Our goal: tune the number of layers until the minimum direct gap of GaSe (P6_3/mmc) comes to 2.919 eV, to within 0.050 eV. Each run is an HSE06@PBE calculation done in GPAW 26.7.0. The geometry of each crystal comes from an earlier relaxation with PBE+D3(BJ). The list of possible settings is short: 1, 2, 3 and 4 layers. Nothing outside that list can be run.

At 4 layers, our first calculation comes out at 1.845 eV. Since the first run sat at one end of the range and its value was already too low, there is only one direction left to go. So we move to 2 layers, which gives 2.289 eV.

We moved in the right direction but fell short. The next run is further on, at 1 layer, and gives 2.943 eV. That is within the tolerance, and the search stops after three runs.